**Finding a crystal of a chosen effective hole mass among crystals of four elements**

A search is made among 12 crystals of four elements for an effective hole mass of 0.76 mₑ, within 0.06 mₑ. One candidate at a time is calculated, with PBEsol in VASP. The candidates and their minimum direct gap, taken from earlier calculations:

```
candidate    structure  minimum direct gap (eV)
Zn4Cd3Se3S4        R3m                     0.68
La2Si3N4O3     P-42_1m                     3.26
HfGeSn2O8         Pmmm                     1.23
Mg2GeSnP4          I-4                     1.48
KCaLuH6          P-6m2                     2.06
MgZnCd2Se4         R3m                     0.89
HfSi2SnO8         Immm                     2.52
SnPbBi2O6         Pmm2                     0.97
Cd2PbTe2Se        Imm2                     1.04
ZrAl2PbO6          R32                     2.79
Al2GaBiO6           Pm                     2.72
SiGeSn2O8         Imm2                     1.64
```

Among crystals of four elements, a larger minimum direct gap has mostly gone with a larger effective hole mass in earlier results. The choice is guided by this.

The first candidate is Mg2GeSnP4, with an effective hole mass of 0.29 mₑ. Too low. Next comes KCaLuH6, whose minimum direct gap is larger (2.06 eV). Result: 0.78 mₑ. The target of 0.76 mₑ is met by this crystal. The search is complete after two runs.